One candidate at a time, GLLB-SC calculations in GPAW 26.7.0 give the minimum direct gap of 9 crystals of space group Cmcm, until one reaches 6.454 eV within 0.200 eV. The crystal structures were relaxed beforehand with a different method, PBEsol.

The known mean atomic mass of the candidates is as follows.

| candidate | mean atomic mass (u) |
|---|---|
| KAuO2 | 67.02 |
| KCuO2 | 33.66 |
| Li4GeO4 | 18.27 |
| K2AuP | 76.53 |
| KAgO2 | 44.74 |
| InI | 120.86 |
| Li4ZrO4 | 20.33 |
| CuAgS | 67.83 |
| LiTaO3 | 47.18 |

The choice of candidate follows a trend from earlier results for crystals of space group Cmcm: where the mean atomic mass is higher, the minimum direct gap is mostly smaller.

The first candidate is CuAgS, with a minimum direct gap of 0.947 eV.

Since the value is below the target, a crystal with a lower mean atomic mass is chosen next. This is Li4GeO4, at 18.27 u, and it gives 7.460 eV.

Drawing a straight line through the last two results places the target near a mean atomic mass of 25.93 u. Next is Li4ZrO4 (20.33 u), which gives 8.149 eV.

Against expectation, Li4ZrO4 moves the result away from the target. Since mean atomic mass does not account for everything, the search proceeds. To lower the result, the search moves to a higher mean atomic mass, choosing LiTaO3 (47.18 u). Its result is 6.321 eV.

The value meets the target 6.454 eV within the tolerance, so this crystal is the result of the search.